The aim is to find the share of Se replaced by Te at which the volume per atom of AlCuSeS (P-4) equals 22.18 Å³ to within 0.10 Å³. Calculations were performed with PET-MAD-S 1.6+D3(BJ) in UPET 0.3.1. Within this data set, the setting takes the values 0, 25, 50, 75 and 100 % only.

At 25 %, the first calculation yields 20.20 Å³. Too low. With only one run, the direction is unknown, so 75 % was tried next. The result is 21.49 Å³. Moving on in the same direction to 100 % gives 22.16 Å³. The deviation from the target of 22.18 Å³ is within the tolerance, and the search ends after three runs.